## A search among crystals that contain platinum for a chosen minimum direct gap

Among 9 crystals that contain platinum, I wanted to find one with a minimum direct gap of 1.1 eV, allowing 0.1 eV. Rather than calculating all of them, I computed the minimum direct gap with HSE06 in PySCF for one candidate after another. The geometries come from an earlier relaxation with PBEsol.

For each candidate the mean atomic mass is already known. It is listed in the following table.

```
candidate  mean atomic mass (u)
LaPtSb                      152
TiPtSi                       90
TiPtGe                      105
ZrPtGe                      120
HfPtSi                      134
YPtSb                       135
ZrPtSi                      105
TiPtSn                      121
HfPtGe                      149
```

Earlier results for crystals that contain platinum show that those with a higher mean atomic mass mostly have a smaller minimum direct gap. I use this to guide the choice of the next candidate.

The first candidate is HfPtSi, with a minimum direct gap of 3.0 eV.

The result is above the target. Moving to a higher mean atomic mass, I took HfPtGe, at 149 u, which gives 2.1 eV.

This is too high, so I turned to a crystal with a higher mean atomic mass: LaPtSb, whose mean atomic mass is 152 u. It gives 1.1 eV.

I stop here, since this crystal meets the target of 1.1 eV.